At which pressure does the mean nearest-neighbour distance of Si4Ge5Sn2C (Cm) reach 2.2583 Å, within 0.0030 Å? We answer this with PET-MAD-S 1.6 calculations in UPET. The calculations can be set up for the following settings and no others: 0, 2, 4 and 6 GPa.

Starting at 0 GPa gives 2.3105 Å. So far the result is too high. We know that pressure usually brings the atoms closer together. This points to 4 GPa as the next setting, which gives 2.2747 Å. The last two runs define a line that meets the target near 5.8 GPa. Running at 6 GPa, the nearest setting, gives 2.2600 Å. This falls within the tolerance. The search is complete after three runs.